My goal was to find, among 14 crystals that contain aluminium, one whose density comes to 4.501 g/cm³ within 0.200 g/cm³. I ran CHGNet 0.3.0 calculations in the chgnet package for one candidate at a time.

These are the candidates, each with its known mean atomic mass:

| candidate | mean atomic mass (u) |
|---|---|
| ZrAl (CsCl type) | 59.10 |
| AlIn3SbAs3 (P3m1) | 89.75 |
| AlFe (CsCl type) | 41.41 |
| MgAl (Pmma) | 25.64 |
| MnAlRu2 (Heusler) | 71.02 |
| TiAl2Pt (Heusler) | 74.23 |
| Al12SbAs9P2 (Pm) | 49.24 |
| Al2NiPt (P4/mmm) | 76.93 |
| AlBAsN (R3m) | 31.68 |
| YAlO3 (R-3c) | 32.78 |
| GaAlN2 (P3m1) | 31.18 |
| LaAl4Co (Pmma) | 50.96 |
| AlIn3As3P (P3m1) | 78.40 |
| AlGaAsP (Pmc2_1) | 50.65 |

Among crystals that contain aluminium, a higher mean atomic mass has mostly gone with a higher density in earlier results. I let that steer which candidate to try.

I began with MnAlRu2 and found a density of 8.825 g/cm³. That was too high. I tried GaAlN2 next, with a mean atomic mass of 31.18 u, which is lower, and found 4.643 g/cm³. That makes this the crystal I was after, matching 4.501 g/cm³ closely enough.